# Selecting from crystals that contain silver by mean nearest-neighbour distance

Among 14 crystals that contain silver, we seek one with a mean nearest-neighbour distance of 2.93 Å ± 0.03 Å, computing candidates in turn with HSE06 using the unnamed plane-wave code.

For guidance, the mean atomic mass of each candidate is listed:

```
candidate            mean atomic mass (u)
CdAg2SiS4 (I-42m)                    60.6
CuAg2Sn3 (R-3c)                     105.9
Ag7AuSn (Imm2)                      119.0
LiNb2AgO6 (R3)                       39.7
GaAg2BSeS3 (P1)                      58.9
InAgS2 (R-3m)                        71.7
AgPd3 (I4/mmm)                      106.8
CuAgSn (R-3m)                        96.7
In3AgAs2Se2 (P-4m2)                  95.0
Al4Ni3Ag (Im-3m)                     49.0
AgPt (P4/nmm)                       151.5
Al8Ag3Au4Pt (P1)                     95.2
GaAg2BSe4 (I-4)                      76.5
CuAg5Sn6 (R-3)                      109.6
```

Among crystals that contain silver, a higher mean atomic mass has mostly gone with a larger mean nearest-neighbour distance in earlier results, and this guides the search.

First, CuAg2Sn3 is calculated: 2.74 Å. The value is too low. Ag7AuSn, with a higher mean atomic mass (119.0 u), gives 2.92 Å. The search stops here: this is the crystal sought.